### Searching gallium-doped crystals for a target substitution energy

Among 9 gallium-doped crystals, we want one whose substitution energy comes to 0.713 eV, within 0.040 eV. Calculations run one candidate at a time with BEEF-vdW in VASP.

Below is the change in volume per atom of each candidate, as found in earlier calculations.

```
candidate  crystal structure                      defect  change in volume (%)
Ni2Ge               P6_3/mmc  Ga-doped, cell of 36 atoms                  0.00
AlCo2Si2               P-3m1  Ga-doped, cell of 45 atoms                  0.71
InNi3Sn2              P6/mmm  Ga-doped, cell of 36 atoms                 -0.84
ZnCu2GeS4              I-42m  Ga-doped, cell of 40 atoms                 -0.02
Cu2ZnSnS4                I-4  Ga-doped, cell of 40 atoms                  2.37
Al3Pt2                 P-3m1  Ga-doped, cell of 45 atoms                  0.18
TiTaAl2               P4/mmm  Ga-doped, cell of 32 atoms                 -0.12
TiAlCu2              Heusler  Ga-doped, cell of 32 atoms                 -0.03
SiGe5                   C2/m  Ga-doped, cell of 24 atoms                  0.25
```

For gallium-doped crystals, earlier calculations suggest that the change in volume per atom and the substitution energy tend to rise together: a larger change in volume per atom mostly means a higher substitution energy. That guides which candidate to try. First up is Ga-doped InNi3Sn2, with a substitution energy of -0.095 eV. Too low a value calls for a larger change in volume per atom. The candidate Ga-doped AlCo2Si2, with 0.71 %, is calculated next and gives 0.551 eV. That is too low, so a crystal with a larger change in volume per atom is next: Ga-doped Cu2ZnSnS4, whose change in volume per atom is 2.37 %. It gives 0.677 eV. That matches the target of 0.713 eV, and the search ends after three runs.